In this section, 12 crystals of space group P-3m1 that contain silicon were searched for one with a Young's modulus of 175.7 GPa to within 9.0 GPa. The runs were made one after another with PET-OMat-S in UPET. Values of the formation energy, known for each candidate from earlier work, are given in the table below.

| candidate | formation energy (eV/atom) |
|---|---|
| Ti5TaSi2C4 | -0.85 |
| Zr5TaSi2C4 | -0.83 |
| FeCo2Si6 | -0.38 |
| FeCoSi | -0.42 |
| Co2IrSi6 | -0.45 |
| TaV5Si2C4 | -0.56 |
| Ni3RuSi2 | -0.47 |
| CoPd2Si6 | -0.30 |
| Hf5TaSi2C4 | -0.86 |
| CoPt2Si6 | -0.44 |
| CoPtRuSi6 | -0.40 |
| Ni2RuSi6 | -0.35 |

Previous results had indicated that, among crystals of space group P-3m1 that contain silicon, a higher formation energy usually meant a lower Young's modulus, and candidates were chosen with this in view.

For Ni2RuSi6, the first candidate, the Young's modulus was 88.3 GPa. Too low a value led to Ni3RuSi2, whose formation energy of -0.47 eV/atom was lower. The calculation gave 181.6 GPa. With this, the crystal in question had been found, and the search concluded.